**Search among crystals that contain oxygen for a target Fermi velocity**

This section describes a search among 8 crystals that contain oxygen for a Fermi velocity of 2.6 ×10⁵ m/s, with a tolerance of 0.1 ×10⁵ m/s. Calculations are performed with LDA in FLEUR, one candidate at a time. The crystal structures used here had been relaxed beforehand with r2SCAN+D3(BJ). Known values of the mean atomic mass for the candidates are collected in the table below.

| candidate | mean atomic mass (u) |
|---|---|
| ScAgO2 (P4/mmm) | 46.2 |
| TaO2 (CdI2 type) | 71.0 |
| HgO (rock salt) | 108.3 |
| GaAgO2 (P4/mmm) | 52.4 |
| InAuO2 (P4/mmm) | 85.9 |
| CoO2 (CdI2 type) | 30.3 |
| AlAuO2 (P4/mmm) | 64.0 |
| CuO2 (R-3m) | 31.8 |

The choice of candidates is guided by earlier results for crystals that contain oxygen, in which a higher mean atomic mass mostly goes with a higher Fermi velocity. The search starts with ScAgO2, which gives 2.2 ×10⁵ m/s. This result is below the target, so a crystal with a higher mean atomic mass is taken next: AlAuO2, whose mean atomic mass is 64.0 u. It gives 1.9 ×10⁵ m/s. The result for AlAuO2 moved away from the target, contrary to the rule of thumb, which shows that the mean atomic mass is not the only factor. The search is continued. A higher mean atomic mass is sought in the next candidate because the last result lies below the target. This leads to InAuO2, with 85.9 u, which gives 2.7 ×10⁵ m/s. The search ends here, since this crystal reaches the target of 2.6 ×10⁵ m/s within the tolerance after three runs.